For SrBrF (P4/nmm), we look for the thickness of a film with (100) faces that brings the electron affinity to 1.166 eV, within 0.020 eV. The runs are done with PBE0@PBE in GPAW. Before these calculations, all structures were relaxed with a different method, r2SCAN. Runs can only be done at 4.2, 6.3, 8.3 and 10.4 Å. Nothing in between is available.

The first run, at 8.3 Å, gives 1.117 eV. Too low so far, and one run alone gives no direction. At 4.2 Å, the second run yields 1.687 eV. Between 4.2 Å and 8.3 Å the value crosses the target, so 6.3 Å is tried next, giving 1.162 eV. That is close enough to the target of 1.166 eV, so the search stops here after three runs.